Here we search among crystals. There are 11 crystals of space group Pmmm that contain molybdenum to choose from. We want a mean nearest-neighbour distance of 2.5986 Å (within 0.0300 Å). Each calculation uses VASP 6.6.1 with PBEsol and covers one candidate.

Each candidate's mean atomic mass is known in advance. The table gives it:

| candidate | mean atomic mass (u) |
|---|---|
| NbWMo2Ge8 | 87.5 |
| TiCu2Mo | 67.7 |
| Nb3Ru4Mo | 97.4 |
| NbMoB4 | 38.7 |
| NiPtMo2 | 111.4 |
| W2MoTeO12 | 49.0 |
| Ta2Al12WMo | 60.3 |
| HfTi2MoO8 | 41.5 |
| AlNiCuMo | 61.3 |
| VMoB4 | 31.7 |
| Zr2NbMoB8 | 38.1 |

Among crystals of space group Pmmm that contain molybdenum, a higher mean atomic mass mostly goes with a larger mean nearest-neighbour distance. This guides our choice. First up: VMoB4. We get a mean nearest-neighbour distance of 1.9250 Å. Since the value is too low, a crystal with a higher mean atomic mass is chosen next. This is TiCu2Mo, with 67.7 u, and it gives 2.5832 Å. We have found the crystal we were looking for. The search is over.